Looking through crystals of space group R-3c for a target value of band gap

Target: a band gap of 4.19 eV, within 0.20 eV, for one of 8 crystals of space group R-3c. Calculations are done one at a time with HSEsol in the unnamed code. Structures used here were first relaxed at the PBE level. Known mean atomic masses of the candidates:

| candidate | mean atomic mass (u) |
|---|---|
| LaCoO3 | 49.2 |
| GaBO3 | 25.7 |
| ScMnO3 | 29.6 |
| LaRhO3 | 58.0 |
| ScCoO3 | 30.4 |
| AlBO3 | 17.2 |
| LiNO3 | 13.8 |
| InBO3 | 34.7 |

Guide for the choice: in earlier results for crystals of space group R-3c, a higher mean atomic mass mostly comes with a smaller band gap.

First candidate: AlBO3, with a band gap of 7.74 eV. The result is above target. Next comes InBO3, whose mean atomic mass is higher at 34.7 u, and it gives 4.25 eV. It meets the target of 4.19 eV. This is the crystal sought.